# Screening crystals of space group P6mm for a target density

One by one, 16 crystals of space group P6mm can be calculated with PBE in VASP 6.6.1. The question is which of them has a density of 5.4 g/cm³, within 0.3 g/cm³.

The mean atomic mass of every candidate is already known and listed below.

| candidate | mean atomic mass (u) |
|---|---|
| Ti2PtTe3 | 112.27 |
| LiH5 | 2.00 |
| La2Zr3O | 94.58 |
| Si3Bi2Te2 | 108.20 |
| GaSnP | 73.14 |
| BiO | 112.49 |
| Be3Te | 38.66 |
| Ti2PtTe2 | 109.20 |
| Mg2BeS3 | 25.63 |
| B2P3 | 22.91 |
| Si3Cl2 | 31.03 |
| Sr3Si2 | 63.81 |
| Al3B2Sb | 37.39 |
| Rb3NbS3 | 63.64 |
| Ga3InSe2 | 80.32 |
| Mg3CdS2 | 41.57 |

Among crystals of space group P6mm, a higher mean atomic mass has mostly gone with a higher density in earlier results, and the search uses this to pick candidates.

We begin with Rb3NbS3. Its density comes out as 3.8 g/cm³. Since the result is too low, the search turns to La2Zr3O, whose mean atomic mass is higher at 94.58 u. Its result is 5.9 g/cm³. The last two results, taken along a straight line, suggest a mean atomic mass of about 87.21 u. Among the remaining candidates, Ga3InSe2 with 80.32 u lies closest. Its result is 5.4 g/cm³. That matches the target of 5.4 g/cm³ within the tolerance, so the search ends with this crystal.